A target density of states near the Fermi level: choosing among crystals that contain tantalum

We look for a density of states near the Fermi level of 0.340 states/eV per atom, within 0.020 states/eV per atom, among 11 crystals that contain tantalum, calculating one candidate at a time with r2SCAN in VASP 6.6.1. Here are the candidates with their known mean atomic mass:

| candidate | mean atomic mass (u) |
|---|---|
| TaGaO2 (R-3m) | 70.7 |
| Zr2TaC3 (P-3m1) | 66.6 |
| TaW2Si6 (C2/m) | 79.7 |
| TaNbN (P31m) | 96.0 |
| TaCo6Mo (P4/mmm) | 78.8 |
| HfTa2Nb2Ge5 (R3m) | 108.9 |
| TaNbB2 (P4/mmm) | 73.9 |
| Ta2AlC (R-3m) | 100.2 |
| TaNb6 (I4/mmm) | 105.5 |
| TaPtGe (P4/nmm) | 149.6 |
| Ba2TiTaO6 (P4/mmm) | 59.9 |

Earlier results show a rule for crystals that contain tantalum: if the mean atomic mass is higher, the density of states near the Fermi level is mostly higher too. The choice follows this rule. The first candidate is Ba2TiTaO6, with a density of states near the Fermi level of 0.231 states/eV per atom. Too low. We pick a crystal with a higher mean atomic mass, Zr2TaC3 (66.6 u), and get 0.233 states/eV per atom. This lies below the target. A crystal with a higher mean atomic mass comes next, namely TaGaO2 (70.7 u), and the result is 0.330 states/eV per atom. This crystal meets the target within the tolerance, and the search ends after three runs.